We determine the biaxial strain in the (0001) plane for which the strain normal to the plane of NbVCN (P3m1) comes to 1.6 %, within 0.2 %, by a sequence of calculations with PBEsol in Quantum ESPRESSO. At settings other than -3, -1.5, +1.5 and +3 %, no runs could be done.

A first run is made at -1.5 %. It gives 0.8 %. It is known that a crystal that is stretched in a plane usually gets thinner across it. With the current value too low, the search therefore moves to -3 %, where the result is 1.6 %. With this value the tolerance is met, and the search is complete.